Finding a wanted formation energy among crystals of space group C2/m

We search 14 crystals of space group C2/m for a formation energy of -0.891 eV/atom within 0.100 eV/atom, computing one candidate at a time with PBE in VASP. Previous calculations supply the mean nearest-neighbour distance of all candidates, listed below.

```
candidate	mean nearest-neighbour distance (Å)
TiWO4	1.96
Fe2CoNi3Pt2	2.58
Y2Sc4AlN7	2.23
Ni2Cu5	2.52
MnH4Cl2O2	1.39
CoW3Si6Ge2	2.57
Ni3Pd2	2.55
Hf4CuAu	2.90
Pt3Te2Se4	2.57
Ga2Ni3Sb2	2.44
ZnPb5Se2S4	2.70
Bi4PBrO4	2.42
Y4PClO4	2.36
NaIn	3.19
```

Earlier results for crystals of space group C2/m show that a larger mean nearest-neighbour distance mostly goes with a higher formation energy. We use this to choose the next candidate. You start with Pt3Te2Se4, which gives -0.377 eV/atom. Too high, so you choose Y4PClO4, whose mean nearest-neighbour distance is smaller at 2.36 Å. The calculation gives -2.955 eV/atom. Joining the last two results by a straight line, you expect the target at a mean nearest-neighbour distance of about 2.53 Å. You pick Ni2Cu5, at 2.52 Å, and get 0.009 eV/atom. A straight line through the two latest results reaches the target at a mean nearest-neighbour distance of about 2.47 Å. The best match left is Ga2Ni3Sb2 (2.44 Å), and it yields -0.238 eV/atom. The result lies above the target. You move to a smaller mean nearest-neighbour distance and pick Bi4PBrO4 (2.42 Å), which yields -0.892 eV/atom. The value is close enough to -0.891 eV/atom, so this crystal is the answer.